### The biaxial strain in the (100) plane required for a chosen minimum direct gap in BaTeCNCl (P2_1/m)

Our task is to locate the biaxial strain in the (100) plane that brings the minimum direct gap of BaTeCNCl (P2_1/m) to 2.572 eV, within 0.020 eV, by means of PW91 calculations in SIESTA 5.4.2. The crystal structures used here had previously been relaxed with PBE. Runs may be carried out at -2.4, -1.2, 0, +1.2 and +2.4 %, and at no other settings.

A first calculation at 0 % gives a value of 2.765 eV. The value exceeds the target, but one run does not tell us which way to proceed. We therefore try -2.4 %, which gives 2.568 eV. This agrees with the target within the tolerance, and the search concludes.